Searching crystals with the fluorite structure for a chosen density of states near the Fermi level

This part looks for a crystal among 12 crystals with the fluorite structure whose density of states near the Fermi level is 0.64 states/eV per atom, with a tolerance of 0.03 states/eV per atom. Candidates are calculated one after the other with r2SCAN, using GPAW.

From previous calculations, the mean nearest-neighbour distance is known for all of the candidates. These values are collected in the table.

\begin{tabular}{lr}
\hline
candidate & mean nearest-neighbour distance (Å) \\
\hline
IrO2 & 2.126 \\
GeSn2 & 2.991 \\
SbO2 & 2.269 \\
ZrH2 & 2.075 \\
PtW2 & 2.618 \\
NiPt2 & 2.482 \\
FeCu2 & 2.407 \\
ScBr2 & 2.939 \\
TaAl2 & 2.704 \\
CoGe2 & 2.425 \\
HfH2 & 2.039 \\
LuH2 & 2.161 \\
\hline
\end{tabular}

Among crystals with the fluorite structure, a larger mean nearest-neighbour distance has mostly been found together with a higher density of states near the Fermi level in earlier results, so this helped decide which candidate to try next.

ScBr2 is calculated first, with a result of 2.01 states/eV per atom.

The result lies above the target, so HfH2 is tried next, as its mean nearest-neighbour distance is smaller (2.039 Å). It gives 0.39 states/eV per atom.

The last two results give a straight line. The target lies at a mean nearest-neighbour distance of about 2.178 Å. Of the candidates left, LuH2 is closest (2.161 Å). It gives 0.18 states/eV per atom.

Here the rule of thumb fails, because the result for LuH2 moved away from the target. The mean nearest-neighbour distance alone does not decide the outcome, so the search continues. Since the result is below the target, a crystal with a larger mean nearest-neighbour distance is chosen next. This is NiPt2, whose mean nearest-neighbour distance is 2.482 Å, and it gives 0.65 states/eV per atom.

The result is within the tolerance, which means this crystal is the answer, found after four runs.